PBE calculations in SIESTA are used to find the share of Hf replaced by Zr at which Hf3N4 (I-43d) has a density of 4.9 g/cm³, to within 0.2 g/cm³. Runs are limited to 0, 16.7, 66.7, 83.3 and 100 %.

The first run, at 16.7 %, gives 8.3 g/cm³. The value is above the target, and the direction is not yet known. Second run at 66.7 % gives 6.2 g/cm³. The last two points put the target near 98 % on a straight line. Run at 100 %, the nearest available, gives 4.9 g/cm³. Result at 100 %: 4.9 g/cm³, which meets the target.